### Target density of TaNb2W3C5 (Cm): search over the biaxial strain in the (010) plane

We search for the biaxial strain in the (010) plane that gives TaNb2W3C5 (Cm) a density of 12.19 g/cm³ within 0.03 g/cm³. The density is calculated with MACE-MPA-0 in MACE 0.3.16. Only the settings -2, -1, 0, +1 and +2 % are available for calculation.

The search starts at 0 %, which gives 12.47 g/cm³. The last result was too high. The relevant physical fact is that stretching a crystal usually lowers its density. Accordingly, +1 % was chosen next. This run gave 12.33 g/cm³. The last two runs, joined by a straight line, point to about +2.0 %. The closest available setting, +2 %, gives 12.19 g/cm³. The target is met within the tolerance. The search ends with this run.

The following table gives every run described above, in the order of execution.

```
strain (%)  density (g/cm³)
0                     12.47
1                     12.33
2                     12.19
```